The question here is at which biaxial strain in the (001) plane the Fermi velocity of InAgBi2 (Immm) reaches 9.49 ×10⁵ m/s, to within 0.06 ×10⁵ m/s. We answer it with PBE calculations in CP2K 2026.2. The calculations can only be run at the following settings: -2, -1, 0, +1 and +2 %.

The first run, at -1 %, gives 9.21 ×10⁵ m/s.

We are below the target. To learn which way to go, we need a second run, and at +1 % it gives 8.65 ×10⁵ m/s.

Drawing a straight line through the last two results, we expect the target near -2.0 %. We take the closest setting we can, -2 %, and get 9.48 ×10⁵ m/s.

That is close enough to the target of 9.49 ×10⁵ m/s, and no further runs were needed. In total the search took three runs.